The task is to find, among 10 sheets that contain cadmium, a crystal whose ionisation energy is 5.016 eV to within 0.100 eV. Each candidate is calculated in turn with PBEsol, using GPAW. From earlier calculations we know the mean nearest-neighbour distance of each candidate, and these values are collected in the table that follows.

```
candidate  mean nearest-neighbour distance (Å)
ZnCdI4                                    2.86
ZnCdBr4                                   2.64
CdSnSb2S6                                 2.45
ZnCdF4                                    2.08
ZnCdCl4                                   2.48
CdF2                                      2.24
CdGeBr6                                   2.53
CdGeI6                                    2.78
CdPbBr4                                   2.82
CdBiSbTe4                                 2.99
```

Earlier results for sheets that contain cadmium show that those with a larger mean nearest-neighbour distance mostly have a lower ionisation energy, and we use this to guide the choice of candidates.

The first candidate is CdGeBr6, and the calculation gives 6.915 eV.

The result lies above the target. Following the rule of thumb, we pick a crystal whose mean nearest-neighbour distance is larger, namely CdBiSbTe4 (2.99 Å), and obtain 4.994 eV.

This crystal is therefore the one we were looking for, and the search ends here.